We look for the biaxial strain in the (001) plane at which HfC (rock salt) has a density of 12.86 g/cm³ (to within 0.03 g/cm³), using PBEsol in GPAW 26.7.0. Runs can be performed at -1, 0, +1 and +2 %, but not at any intermediate setting.

We start at +1 %, which gives 12.66 g/cm³. The value we have is too low, and stretching a crystal usually lowers its density. This places the next run at 0 %, which returns 12.86 g/cm³. This matches the target of 12.86 g/cm³ within the tolerance, so the search ends.